This study seeks the number of layers that brings the minimum direct gap of WS2 (P6_3/mmc) to 1.945 eV, within 0.005 eV, by means of LDA calculations with GPAW. Runs could be performed exclusively at 1, 2, 3 and 5 layers, and no intermediate settings were considered.

At 5 layers, the first result is 1.906 eV. A result that is too low at the outermost setting leaves only one direction open. The subsequent run therefore used 3 layers, for which the value was 1.923 eV.

The change was in the correct direction yet insufficient. Continuing to 2 layers yields 1.945 eV. With this result inside the tolerance, the search is complete after three runs in total.